# NiGe (Pnma): setting the volume per atom by biaxial strain in the (010) plane

Target: a volume per atom of 13.25 Å³ for NiGe (Pnma), within 0.01 Å³. The setting varied is biaxial strain in the (010) plane, and each run uses HSE06 in the unnamed plane-wave code. No settings other than -0.8, 0, +0.8 and +1.6 % are available for calculation.

The search starts at 0 %, which gives 13.17 Å³. +1.6 % is chosen next because the value is too low and stretching a crystal usually gives it more volume. It gives 13.28 Å³. Drawing a straight line through the last two results gives about +1.16 %, so the next run is at +0.8 %, the nearest setting. It gives 13.25 Å³. The result is close enough to the target, and no further runs are needed.